This search asks which of 12 crystals that contain niobium reaches a formation energy of −3.157 eV/atom, within 0.100 eV/atom. We use PBEsol in GPAW 26.7.0 and calculate one candidate at a time. Here are the candidates with their mean atomic mass, which is known in advance.

\begin{tabular}{lrr}
\hline
candidate & structure & mean atomic mass (u) \\
\hline
Ca2ScNbO6 & P4/mmm & 31 \\
TaNbN2 & P4/mmm & 75 \\
Hf2TiNbO8 & Cm & 52 \\
TaNbP2 & Imm2 & 84 \\
NbPb2SbO6 & Pmm2 & 73 \\
TaNb2AsO10 & P-4 & 43 \\
NbAl2 & I4/mmm & 49 \\
TaNbP2 & R-3m & 84 \\
HfTiNb2O8 & I-42m & 45 \\
NaLaNb2O6 & P4/mmm & 44 \\
Li2NbBiSe6 & P4/m & 79 \\
NbRhGe & half-Heusler & 89 \\
\hline
\end{tabular}

To choose among the candidates, we relied on a trend seen in earlier results for crystals that contain niobium: a higher mean atomic mass mostly goes with a higher formation energy.

Our first choice is TaNbP2 (Imm2), with a calculated formation energy of −1.073 eV/atom.

The result is above the target. Following the rule of thumb, we turn to a lower mean atomic mass and try HfTiNb2O8 (45 u), which gives −2.890 eV/atom.

If the result changes linearly with the mean atomic mass through the last two points, the target lies at about 39 u. We therefore take TaNb2AsO10, whose mean atomic mass of 43 u is the closest left, and get −2.310 eV/atom.

Against the rule of thumb, TaNb2AsO10 takes us further from the target. The mean atomic mass is clearly not the whole story, but the search goes on. We need to bring the value down, so the next crystal should have a lower mean atomic mass. We pick Ca2ScNbO6 (31 u) and get −3.062 eV/atom.

This crystal fulfils the target of −3.157 eV/atom. It is the one we were looking for, found after four runs.